Which of 14 crystals that contain oxygen has a Debye temperature of 291 K, within 10 K? The Debye temperature is calculated with SevenNet-0 in SevenNet, one candidate at a time.

From earlier calculations we know the volume per atom of each candidate. These values are collected below.

```
candidate          volume per atom (Å³)
Y2HfGeO7 (Cm)                    15.497
MgZnSn4O10 (Amm2)                13.590
Bi2O3 (P-3m1)                    15.687
CaZn2O3 (I4/mmm)                 11.524
YScTaNbO8 (C2)                   12.028
LaLuY2O6 (P3m1)                  14.229
Mg3SO2 (P-3m1)                   12.203
KHf2BiO6 (Amm2)                  14.444
ScAlIn2O6 (R3)                   11.627
LiAgO (I4/mmm)                   13.904
Sr2HfTiO6 (Fm-3m)                13.184
MgZnSiGeO6 (R3)                   9.719
Li2TaNbO6 (Amm2)                 14.671
TaVRu2O8 (Cmm2)                  11.145
```

The choice is guided by earlier results for crystals that contain oxygen, in which a larger volume per atom mostly comes with a lower Debye temperature. For the first candidate, Mg3SO2, the calculation gives 595 K. Since the value is too high, we choose Bi2O3, whose volume per atom is larger, at 15.687 Å³. Its result is 206 K. A straight line through the last two results puts the target at a volume per atom of about 14.926 Å³. Among the remaining candidates, Li2TaNbO6 comes nearest, with 14.671 Å³, and gives 290 K. No further crystals need to be checked, since this one is within the tolerance of the target.